Question: which of 14 crystals of three elements reaches a minimum direct gap of 0.410 eV, to within 0.080 eV? Candidates are run one after another with r2SCAN in GPAW 26.7.0. Here is the mean atomic mass of every candidate, known beforehand:

```
candidate          mean atomic mass (u)
Al4As3P (Pmm2)                    45.46
AlCuO2 (P6_3/mmc)                 30.63
ZnGeO3 (Pnma)                     37.20
TaNbO5 (Immm)                     50.55
CaTiO3 (Imma)                     27.19
Pb3TeSe2 (C2/c)                  151.19
NaInTe2 (I4/mcm)                  98.25
WPb3O6 (Fm-3m)                    90.14
Cd4SeS3 (C2/m)                    78.10
MgZnO2 (R-3m)                     30.42
W2MoO9 (Cmmm)                     50.64
Ag3SnP7 (P2_1/m)                  59.92
MgSnO3 (P4mm)                     38.20
YTlS2 (P6_3/mmc)                  89.35
```

Earlier results for crystals of three elements show that those with a higher mean atomic mass mostly have a smaller minimum direct gap. This helps decide which candidate to try next.

The first candidate is W2MoO9, with a minimum direct gap of 1.308 eV. Since that is too high, we pick Cd4SeS3, whose mean atomic mass is higher at 78.10 u. Its result is 0.405 eV. That fits, so the search stops with this crystal.